**Which pressure gives Nb3Ru2N5 (R-3m) the wanted change in volume per atom**

I want to know at which pressure the change in volume per atom of Nb3Ru2N5 (R-3m) reaches −3.91 %, within 0.10 %. I answer this with PET-OMat-S calculations in UPET 0.3.1. The available runs cover 3, 6, 9 and 12 GPa and nothing in between.

The run at 6 GPa comes out at −2.08 %.

The value is too high. With a single run I cannot tell the direction, so I make a second run at 3 GPa, which gives −1.07 %.

By a linear estimate from the last two runs, the target lies near 11.4 GPa. I run the closest available setting, 12 GPa, and get −3.91 %.

That is close enough, so no further runs were needed.

For reference, here are all the runs from this entry, in the order they were made.

| pressure (GPa) | change in volume (%) |
|---|---|
| 6 | −2.08 |
| 3 | −1.07 |
| 12 | −3.91 |